Searching crystals that contain phosphorus for a target mean nearest-neighbour distance

Among 11 crystals that contain phosphorus, we look for one with a mean nearest-neighbour distance of 2.487 Å within 0.020 Å, calculating the mean nearest-neighbour distance with TPSS in VASP for one candidate at a time. The table below lists the known mean atomic mass of every candidate.

| candidate | mean atomic mass (u) |
|---|---|
| YP (rock salt) | 59.94 |
| InBAsP (Pmm2) | 57.88 |
| InP (wurtzite) | 72.90 |
| GaP (zinc blende) | 50.35 |
| Al5As4P (Cm) | 46.56 |
| InIrP (half-Heusler) | 112.67 |
| AlP (zinc blende) | 28.98 |
| LiZnP (half-Heusler) | 34.43 |
| Al2InBP4 (P3m1) | 37.94 |
| SrZnPF (P4/nmm) | 50.74 |
| ScPS4 (I-4) | 34.03 |

Earlier results establish a rule that holds for crystals that contain phosphorus: the mean atomic mass and the mean nearest-neighbour distance mostly rise together. This rule steers the search.

We begin with Al5As4P, which gives 2.435 Å.

We continue with SrZnPF, whose mean atomic mass is higher at 50.74 u, because the last result is too low. This yields 2.485 Å.

With this value within the tolerance, the search has found its crystal after two runs.